Adjustment of the pressure for a chosen lattice parameter b of W3MoS8 (Imm2)

Calculations with MACE at the MACE-MPA-0+D3(BJ) level were used to find the pressure for which the lattice parameter b of W3MoS8 (Imm2) lies within 0.080 Å of 23.441 Å. Only a fixed set of settings could be run, namely 0, 2, 4 and 8 GPa.

A first run at 0 GPa resulted in 25.002 Å. The last result was too high, and because pressure usually shortens the lattice parameters, the following run used 2 GPa. It returned 24.357 Å. According to a linear estimate, the target lies at about 4.8 GPa. The run at 4 GPa, as close to this as the settings allow, gave 23.973 Å. A straight line through the last two runs reaches the target at about 6.8 GPa. The nearest available setting is 8 GPa, and it gave 23.465 Å. Since this value lies within the tolerance, no further runs were needed, and the search took four runs in total.

For reference, every run mentioned in this article appears in the table below, in the sequence in which it was made.

| pressure (GPa) | b (Å) |
|---|---|
| 0 | 25.002 |
| 2 | 24.357 |
| 4 | 23.973 |
| 8 | 23.465 |